To find the share of Co replaced by Mn that gives CoB (Pnma) a lattice parameter c of 4.00 Å (within 0.01 Å), I ran SevenNet 0.13.0 with SevenNet-0 at several settings. We can only run it at 0, 25, 50, 75 and 100 %.

I began with a run at 100 %. It came out at 4.11 Å.

The first run used a setting at one end of the range, and its value was too high. So only settings on one side are left. Next I tried 75 %. It gives 4.03 Å.

The step helped but fell short. So I went further, to 50 %. That gave 4.00 Å.

This lies within the tolerance of the target. The search took three runs.